Here the goal is a maximum zone-centre phonon frequency without LO shift of 390.2 cm⁻¹ for Al4SbAs3 (R3m), within 2.0 cm⁻¹, and the setting to vary is pressure. All runs use PBE in VASP 6.6.1. Keep in mind that calculations could only be done for 0, 2, 4 and 8 GPa.

A first run at 8 GPa yields 413.4 cm⁻¹.

With the first run at the end of the range already too high, the search could only move one way. Running 2 GPa gave 379.1 cm⁻¹.

From a linear estimate through the last two runs, the target should be near 3.9 GPa. The closest available setting, 4 GPa, gives 391.3 cm⁻¹.

With that, the target is met within tolerance and no further runs are needed.

If you want to check the numbers, every run is in the table below, in the order of the steps above.

```
pressure (GPa)  max. phonon at Γ, no LO shift (cm⁻¹)
8                                              413.4
2                                              379.1
4                                              391.3
```